## Determination of the share of Sb replaced by P that yields a target volume per atom in AlBSb2 (P-4m2)

We determine the share of Sb replaced by P at which the volume per atom of AlBSb2 (P-4m2) reaches 19.6 Å³ to within 0.4 Å³, using MACE-MPA-0 calculations performed with MACE 0.3.16. The set of settings at which runs were possible comprises 0, 25, 50, 75 and 100 % and no others.

The search starts at 100 % and returns 15.8 Å³. A result that is too low at the outermost setting leaves only one direction open. The subsequent run therefore used 50 %, for which the value was 19.4 Å³. This falls within the tolerance, and the search is accordingly concluded.